## Tuning the lattice parameter c of WMo2C3 (P-6m2) by pressure

For WMo2C3 (P-6m2), the pressure is sought at which the lattice parameter c equals 8.423 Å to within 0.003 Å. The calculations employ PBEsol and were run in the unnamed code. Runs are possible at 0, 3, 6 and 9 GPa and at no other settings.

The initial run was made at 0 GPa and produced 8.441 Å. It is established that pressure usually shortens the lattice parameters. Given that the value so far is too high, the next setting to examine is 6 GPa, and its result is 8.407 Å.

A linear estimate from the last two results places the target at about 3.2 GPa. The run was made at 3 GPa, the closest setting available, and yielded 8.424 Å. The search is therefore complete, having required three runs in total.